We searched for the biaxial strain in the (001) plane that gave Hf2SiSnO8 (I-4m2) a mean nearest-neighbour distance of 1.822 Å, within 0.002 Å. The calculations used LAK in VASP. The answer had to come from runs at -3, -1.5, 0, +1.5 and +3 %. Those were the only settings allowed.

The search began at 0 %, which gave 1.840 Å.

Stretching a crystal usually moves its atoms apart. The value so far was too high, so this fixed the side to search. We ran -3 % and obtained 1.821 Å.

With 1.821 Å at -3 %, the target was met. In total we made two runs.